The question considered here is the biaxial strain in the (001) plane at which NbC (rock salt) attains a Fermi velocity of 7.779 ×10⁵ m/s, with a tolerance of 0.010 ×10⁵ m/s. Calculations with PBEsol, carried out in FLEUR MaX-R8.1, are used to answer it. The underlying structures are those obtained from an earlier relaxation with PBE. Calculations are available only at 0, +0.75, +1.5 and +2.25 %.

The search begins at 0 %, where the result is 8.072 ×10⁵ m/s. A value that is too high at the very edge of the range leaves only one direction open. Accordingly, +1.5 % is tried next, with a result of 7.875 ×10⁵ m/s. On a linear estimate from the last two points, the target would be met at about +2.23 %. A run at +2.25 %, the nearest setting available, gives 7.775 ×10⁵ m/s. With this result inside the tolerance, the search is complete after three runs.